Selection of a crystal with a specified electron affinity from films with (110) faces

The question addressed was which of 12 films with (110) faces attains an electron affinity of 4.048 eV, within 0.090 eV. The electron affinity was calculated successively for single candidates, using PBE with GPAW 26.7.0 with local orbitals.

The table below gives the band gap of each candidate, as obtained in earlier calculations.

```
candidate       crystal structure                     film  band gap (eV)
In2Se3(110)                  Imm2                    3.9 Å          1.806
Mg2Pb(110)           antifluorite                    4.9 Å          0.227
ZnSnSb2(110)                I-42d                    4.5 Å          0.588
SiO2(110)                     I-4                   18.8 Å          4.226
PbSe(110)               rock salt                    8.8 Å          1.139
LiCuH2(110)                 I-42d                    7.5 Å          1.695
BaSrCl4(110)                    –  10 Å, Sr at the surface          4.521
MgSnPb4S6(110)               P2/m                    7.2 Å          1.402
K2BrCl(110)                P4/mmm                    9.8 Å          4.479
GaSb(110)             zinc blende                    6.6 Å          0.175
MgTe(110)             zinc blende                    6.9 Å          2.313
GeSn(110)             zinc blende          6.6 Å, H-capped          0.932
```

In earlier results for films with (110) faces, candidates with a larger band gap mostly showed a smaller electron affinity. The search is directed accordingly.

SiO2(110) was calculated first, yielding an electron affinity of 3.608 eV.

A result below the target was obtained, so MgTe(110) was selected, having a smaller band gap of 2.313 eV. The calculation gave 3.385 eV.

For MgTe(110), the deviation from the target increased, in contradiction to the rule of thumb. Factors other than the band gap must contribute, and further candidates were considered. A result below the target was obtained, so PbSe(110) was selected, having a smaller band gap of 1.139 eV. The calculation gave 3.366 eV.

The result for PbSe(110) moved away from the target, contrary to the rule of thumb. The band gap is therefore not the only factor, and the search was continued. Since the last result was too low, a candidate with a smaller band gap was taken. For GaSb(110) (0.175 eV), 4.283 eV was obtained.

A linear estimate from the last two results placed the target at a band gap of about 0.422 eV. The nearest candidate left was ZnSnSb2(110) (0.588 eV), which gave 4.084 eV.

The target of 4.048 eV is thus met within the tolerance, and the search is concluded after five runs.